The goal is a density of 4.187 g/cm³, within 0.200 g/cm³. There are 11 crystals of space group P4/mmm that contain arsenic to choose from, and each is calculated with PBE in VASP only when needed.

The mean atomic mass of each candidate is already known and is listed below:

```
candidate	mean atomic mass (u)
As	74.9
La2AsN	91.7
ScAsSe4	72.6
LaLuAs2	115.9
BiAsSe	121.0
Lu2AsN	109.7
Sc2As3Se3	68.9
Sc2AlAs3	56.9
As2CO3	35.0
Lu2AsP	114.0
Sn2AsSe	97.8
```

The choice is guided by earlier results for crystals of space group P4/mmm that contain arsenic, where a higher density is mostly found together with a higher mean atomic mass.

1. As a first candidate, As gives 6.022 g/cm³.
2. The result is too high, so the search moves to a lower mean atomic mass. For Sc2AlAs3, with 56.9 u, the value is 2.890 g/cm³.
3. A straight line through the last two results puts the target at a mean atomic mass of about 64.4 u. Among the candidates left, Sc2As3Se3 comes nearest (68.9 u), and it gives 3.402 g/cm³.
4. With the value below the target, ScAsSe4 is chosen for its higher mean atomic mass of 72.6 u. It yields 5.163 g/cm³.

After four runs, the search stops without a match. The results so far and the rule behind the search say that the wanted crystal should have a mean atomic mass between 68.9 u and 72.6 u. None of the untried candidates falls in that range. The closest result was that of Sc2As3Se3, with 3.402 g/cm³.